## Searching crystals of four elements for a given effective hole mass

We want to find, among 10 crystals of four elements, one with an effective hole mass of 1.047 mₑ (within 0.060 mₑ). Each candidate is calculated in turn using MS2 in VASP 6.6.1. Earlier calculations give the band gap for every candidate, listed below.

```
candidate   structure  band gap (eV)
KLiNb2O6          R32          2.137
MgCdTeSe         Pmm2          1.557
YScAlN3          C2/m          0.620
YSc3AlN5           Cm          0.553
K3NaTe2O6         P-3          3.747
Li2TaVO6         P4/m          1.084
KLaZr2O6        I-42m          4.008
GaInCdO4          R3m          0.856
K4Ta3NbS12        R3m          0.723
MgMnTeSe         Pmm2          1.918
```

For crystals of four elements, earlier results show that those with a larger band gap mostly have a larger effective hole mass. That helps decide which candidate to try next.

For the first calculation I took KLiNb2O6. The result is 1.947 mₑ. That is too high, so the next candidate should have a smaller band gap: YScAlN3, with 0.620 eV. It gives 0.384 mₑ. Drawing a straight line through the last two points, the target corresponds to a band gap near 1.263 eV. The nearest remaining crystal is Li2TaVO6 (1.084 eV), which gives 1.805 mₑ. The linear estimate from the last two results is a band gap of roughly 0.836 eV. GaInCdO4, with 0.856 eV, is the closest of those left, and its result is 1.088 mₑ. That is within tolerance, so this crystal is the answer to the search.